Finding the right biaxial strain in the (001) plane for a target band gap of YTaO4 (P2_1)

We want to find the biaxial strain in the (001) plane at which YTaO4 (P2_1) has a band gap of 3.18 eV, to within 0.01 eV. The calculations use PBE in Quantum ESPRESSO 7.5. For the structures, we relied on a prior relaxation with PBEsol. Calculations can be done at 0, +0.8, +1.6 and +2.4 % and at no other settings.

Our first calculation is at +2.4 %, and it gives 3.09 eV. We started at the edge of the range and landed too low. From here the search can only go one way, so we try +1.6 %. This gives 3.11 eV. Still short of the target, so we push on to +0.8 %, which gives 3.14 eV. From a linear estimate, the target should lie near -0.27 %. The closest setting available is 0 %, giving 3.18 eV. This is within the tolerance, and no further runs are needed.